**Searching over the strain along [1-100] under uniaxial stress for a target Fermi velocity in CuIr (WC type)**

We look for the strain along [1-100] under uniaxial stress that brings the Fermi velocity of CuIr (WC type) to 3.039 ×10⁵ m/s, with a tolerance of 0.006 ×10⁵ m/s, using PBE calculations in PySCF 2.15.1. Each crystal structure was first relaxed with PBEsol, and the calculations were then performed on the relaxed structures. Calculations are possible at -2.25, -1.5, -0.75 and 0 %, but not at any setting in between.

A first run at 0 % yields 3.004 ×10⁵ m/s. At the extreme setting the value is too low. With no setting further out to try, the search has to continue on the opposite side, and −0.75 % is the next candidate. Its result is 3.037 ×10⁵ m/s. As this falls within the tolerance, we stop the search, having made two runs in total.